Question: which biaxial strain in the (10-10) plane brings the volume per atom of NbSi2 (P6_222) to 14.8 Å³, within 0.1 Å³? We use r2SCAN calculations in VASP 6.6.1 to find out. Only the settings -1.5, 0, +1.5 and +3 % can be used for the runs.

First we calculate at 0 %. This gives 14.5 Å³. With +3 % we get 15.3 Å³. We chose this setting because the last value was too low and stretching a crystal usually gives it more volume. A straight line through the last two runs reaches the target at about +1.1 %. The nearest available setting is +1.5 %. It gives 14.9 Å³. This lies within the tolerance. The search took three runs.